The aim is to find the pressure at which ZrHfSnO6 (P3m1) has a lattice parameter a of 3.5762 Å, within 0.0020 Å. Each run is a PBE calculation in VASP. Only 0, 2.5, 5 and 7.5 GPa are possible as settings for the runs.

The first run, at 2.5 GPa, gives 3.5645 Å. So far the result is too low. It is known that pressure usually shortens the lattice parameters. This points to 0 GPa as the next setting, which gives 3.5757 Å. This result is close enough to the target, so no further run is needed.